### Search for the share of Bi replaced by Sb that gives Bi6Te3Se4S2 (P-1) a target formation energy

The question is at which share of Bi replaced by Sb the formation energy of Bi6Te3Se4S2 (P-1) reaches -0.279 eV/atom, within 0.005 eV/atom. Calculations with PET-OMat-S+D3(BJ) in UPET 0.3.1 answer it. No runs can be made at settings other than 0, 33.3, 50 and 83.3 %.

At 50 %, the first run gives -0.261 eV/atom. This is above the target. A second point is needed to see the trend. It is taken at 33.3 % and gives -0.280 eV/atom. The tolerance is met. The search concludes with two runs in total.